# Looking for a target maximum zone-centre phonon frequency without LO shift among crystals that contain germanium

We are looking for a crystal among 9 crystals that contain germanium with a maximum zone-centre phonon frequency without LO shift of 827.07 cm⁻¹, give or take 20.00 cm⁻¹. Each candidate is calculated in turn with LDA in VASP.

For each candidate the mean atomic mass is already available:

\begin{tabular}{lrr}
\hline
candidate & structure & mean atomic mass (u) \\
\hline
Si5Ge3 & Amm2 & 44.79 \\
RbKGe2O3 & R-3m & 45.40 \\
GePb2C & P-4m2 & 124.76 \\
ScGe & rock salt & 58.79 \\
GeTe & R3m & 100.11 \\
GeO2 & P3\_121 & 34.88 \\
Si4GeSn5 & Imm2 & 77.85 \\
OsGe & P2\_13 & 131.43 \\
MgGeN2 & R3m & 31.24 \\
\hline
\end{tabular}

The choice is guided by a trend seen in earlier results for crystals that contain germanium: the ones with a higher mean atomic mass mostly have a lower maximum zone-centre phonon frequency without LO shift.

1. We start with ScGe, which gives 259.40 cm⁻¹.
2. Since that falls short, we go for a lower mean atomic mass. MgGeN2, with a mean atomic mass of 31.24 u, gives 836.97 cm⁻¹.

The result falls inside the tolerance, so this crystal is the one we were after.